## Finding the pressure that gives ZnSnSb2 (I-42d) a chosen density

The question is which pressure brings the density of ZnSnSb2 (I-42d) to 5.81 g/cm³, within 0.02 g/cm³. Calculations with r2SCAN in the unnamed plane-wave code answer it. The available settings are 0, 1, 2 and 4 GPa. No others can be run.

The first run, at 0 GPa, gives 5.63 g/cm³. The value so far is too low. It is known that pressure raises the density. This points to 1 GPa. The run there gave 5.74 g/cm³. The linear estimate from the last two runs is about 1.6 GPa. The closest setting on offer is 2 GPa. The result is 5.85 g/cm³. The search ends without a match. The target of 5.81 g/cm³ lies between the results for 1 GPa and 2 GPa. Both results fall outside the tolerance. 2 GPa comes closest, with 5.85 g/cm³. Linear interpolation puts the target at about 1.6 GPa.